We want to find the pressure at which Ce3Ga (Cu3Au type) has a density of states near the Fermi level of 2.900 states/eV per atom, give or take 0.008 states/eV per atom. To get there we run LDA calculations in VASP. Keep in mind that runs are possible only at 0, 0.5, 1, 1.5 and 2 GPa, and at no other setting.

Starting at 1 GPa, we get 2.969 states/eV per atom. The value is above the target, and one point doesn't show us the direction. A second run at 0 GPa gives 3.048 states/eV per atom. A straight line through the two most recent points crosses the target at about 1.87 GPa. Running at the nearest setting, 2 GPa, gives 2.896 states/eV per atom. That falls within the tolerance, so we are done.

For reference, the table collects all of those runs in sequence.

| pressure (GPa) | DOS within 0.2 eV of the Fermi level (states/eV per atom) |
|---|---|
| 1 | 2.969 |
| 0 | 3.048 |
| 2 | 2.896 |